Calculations with VASP, using rSCAN, are performed candidate by candidate in order to find which of 13 crystals of space group Fm-3m that contain oxygen has a lattice parameter a of 8.11 Å, within 0.02 Å.

For each candidate, the mean atomic mass is available beforehand, as shown below.

```
candidate	mean atomic mass (u)
Ba2ZrSnO6	58.1
Rb2NbSbO6	48.2
BaSrHf2O6	67.8
NaLaSn2O6	49.5
NaLaZr2O6	44.0
K2NbVO6	31.8
NaLaHf2O6	61.5
Na2NbVO6	28.6
ZrSnPb2O6	72.0
Rb2NbBiO6	56.9
Rb2TaNbO6	54.1
Li2NbVO6	25.4
BaSrTi2O6	41.7
```

Which candidate to try is decided with reference to crystals of space group Fm-3m that contain oxygen, for which earlier work shows that a higher mean atomic mass is mostly accompanied by a larger lattice parameter a. We begin with K2NbVO6, which gives 7.81 Å. As the result falls short of the target, the next candidate should have a higher mean atomic mass. NaLaSn2O6, with 49.5 u, yields 8.05 Å. On a linear estimate from the last two results, the target corresponds to a mean atomic mass of roughly 53.9 u. The closest remaining candidate is Rb2TaNbO6, at 54.1 u, which yields 8.10 Å. The result agrees with the target of 8.11 Å to within the tolerance, so this crystal is the one required.